Using r2SCAN in the unnamed code, we determine at which biaxial strain in the (100) plane the strain normal to the plane of ZrGeO4 (I4_1/a) comes to −1.19 %, within 0.10 %. Calculations are available only at the following settings: -1.6, -0.8, +0.8 and +1.6 %.

At −1.6 %, the starting point, the result is 1.27 %.

The value so far is too high. Since a crystal that is stretched in a plane usually gets thinner across it, the next setting to try is +0.8 %, which gives −0.62 %.

The last two results, joined by a straight line, reach the target at about +1.52 %. Taking the nearest available setting, +1.6 %, gives −1.23 %.

The value is within the tolerance, which completes the search after three runs.